At what biaxial strain in the (10-10) plane does SiGe (P-6m2) have a mean nearest-neighbour distance of 2.3753 Å, to within 0.0020 Å? I find out with calculations in VASP, using r2SCAN. I can only run calculations at the following settings: -1.5, -0.75, 0, +0.75 and +1.5 %.

The first run, at 0 %, gives 2.3881 Å. With the value too high at this point, I use the fact that stretching a crystal usually moves its atoms apart. Accordingly I run -1.5 % next, which gives 2.3631 Å. On a straight line through the last two runs the target lies at about -0.77 %, so I go to -0.75 %, the nearest setting on offer. It gives 2.3755 Å. This is within the tolerance, so I stop here.